# Maximum zone-centre phonon frequency without LO shift of Ge (P6_3/mmc) as a function of biaxial strain in the (0001) plane

Calculations with PET-OMat-S in UPET 0.3.1 are used to locate the biaxial strain in the (0001) plane at which the maximum zone-centre phonon frequency without LO shift of Ge (P6_3/mmc) equals 276.64 cm⁻¹ to within 1.00 cm⁻¹. Runs are available only at -2.4, -1.2, 0, +1.2 and +2.4 %.

The search starts at -1.2 %, where the value is 284.96 cm⁻¹. Too high, but one run gives no direction. A second run at +1.2 % yields 272.25 cm⁻¹.

The last two results, joined by a straight line, point to about +0.4 %. We run the nearest available setting, 0 %, and obtain 276.76 cm⁻¹. The result matches the target of 276.64 cm⁻¹ within the tolerance, so the search stops after three runs.